We look for a crystal with an effective hole mass of 0.844 mₑ, within 0.040 mₑ, among 10 crystals of space group P3m1 that contain nitrogen, calculating one candidate after another with WC in FLEUR. Before any of these values were calculated, the structures were relaxed using PBEsol.

Earlier calculations already give the minimum direct gap of each candidate, as the table below shows.

```
candidate	minimum direct gap (eV)
InBN2	0.8
YAl2GaN4	2.2
YAlN2	2.4
YAlInN3	1.9
ScAl2GaN4	2.9
YScN2	1.9
ScGaInN3	1.7
GaBPN	0.4
ScAl3N4	3.0
AlBN2	5.0
```

The choice is guided by what earlier results show for crystals of space group P3m1 that contain nitrogen: those with a larger minimum direct gap mostly also have a larger effective hole mass. The first candidate is ScGaInN3, with an effective hole mass of 0.671 mₑ. Too low, so we turn to a larger minimum direct gap, choosing YAl2GaN4 (2.2 eV), which gives 0.849 mₑ. That settles it: this is the crystal that meets the target of 0.844 mₑ.